Using PBE in Quantum ESPRESSO, we calculate the band gap of 14 crystals that contain calcium one after the other until one reaches 4.455 eV within 0.100 eV. For every candidate the mean atomic mass is already known. The table gives it.

| candidate | structure | mean atomic mass (u) |
|---|---|---|
| CaNb2Se6 | P4_2/mnm | 78 |
| Ca2Ti2SO5 | Amm2 | 29 |
| SrCaZr2O6 | Cmmm | 41 |
| CaGeO3 | R-3c | 32 |
| Ca2TiSbO6 | P4/mmm | 35 |
| CaSb2 | P2_1/m | 95 |
| CaLaScO4 | I4mm | 41 |
| KCaCO3F | P-6m2 | 23 |
| Ca5ZnO6 | P-6m2 | 30 |
| Ca3GeAs | Pm-3m | 54 |
| CaGaGeH | P3m1 | 46 |
| Ba2CaSbN | P4/mmm | 90 |
| CaMn4Cu3O12 | Im-3 | 32 |
| CaSn2PbO6 | P4/mmm | 58 |

The choice of the next candidate follows a trend seen in earlier results for crystals that contain calcium: a higher mean atomic mass mostly comes with a smaller band gap. For CaGeO3, our first candidate, the calculation yields 2.901 eV. The value lies below the target. We therefore choose Ca2Ti2SO5, with a lower mean atomic mass of 29 u, and obtain 1.933 eV. Against the rule of thumb, the result for Ca2Ti2SO5 moves away from the target. The mean atomic mass is thus only part of the picture, and we go on. We are below the target and move to KCaCO3F, whose mean atomic mass of 23 u is lower. This gives 4.397 eV. This is the crystal the search looks for, and the search ends after three runs.